The question is at which biaxial strain in the (0001) plane the in-plane stress of Li3SbS3 (R-3) reaches -0.7 GPa, within 0.1 GPa. Calculations with r2SCAN in VASP answer it. Calculations are available only at -2, -1, +1 and +2 %, so the answer must be chosen from these settings.

A first calculation at -2 % yields -1.4 GPa. It is known that more stretching needs more tensile stress. The present value is too low, so the search moves to +1 % and obtains 0.6 GPa. From a linear estimate based on the last two runs, the target should lie near -0.9 %. The run at -1 %, the nearest available setting, gives -0.7 GPa. This meets the target of -0.7 GPa within the tolerance, and no further runs are needed.

A complete list of the runs, in the order they were made, appears in the table below.

```
strain (%),in-plane stress (GPa)
-2,-1.4
1,0.6
-1,-0.7
```